## Density of states at the Fermi level of crystals that contain iron: selection of a candidate

Which of 8 crystals that contain iron has a density of states at the Fermi level of 1.026 states/eV per atom, within 0.020 states/eV per atom? Candidates are calculated one at a time with r2SCAN in the unnamed code. Structural relaxation had been carried out beforehand with PBE. The following table gives the known mean atomic mass of every candidate.

<table>
<tr><th>candidate</th><th>mean atomic mass (u)</th></tr>
<tr><td>FeCoNi2 (P4/mmm)</td><td>58.0</td></tr>
<tr><td>AlGaFe2 (P4/mmm)</td><td>52.1</td></tr>
<tr><td>FeCoPd2 (P4/mmm)</td><td>81.9</td></tr>
<tr><td>Al2Ga3Fe5 (C2/m)</td><td>54.2</td></tr>
<tr><td>Fe5Co2Pd3 (P4/mmm)</td><td>71.6</td></tr>
<tr><td>FeCo (CsCl type)</td><td>57.4</td></tr>
<tr><td>Fe4Ni (C2/m)</td><td>56.4</td></tr>
<tr><td>Fe5Co2Ni3 (P4/mmm)</td><td>57.3</td></tr>
</table>

Among crystals that contain iron, a higher mean atomic mass has mostly gone together with a lower density of states at the Fermi level in earlier results, and the choice was made accordingly.

1. The search begins with FeCoPd2, which gives 0.448 states/eV per atom.
2. The result is too low, so a crystal with a lower mean atomic mass is chosen next: FeCoNi2, with 58.0 u. It gives 0.621 states/eV per atom.
3. Too low a value calls for a lower mean atomic mass. The next candidate, AlGaFe2 with 52.1 u, gives 1.024 states/eV per atom.

The result matches the target of 1.026 states/eV per atom, so this is the crystal sought. The search took three runs.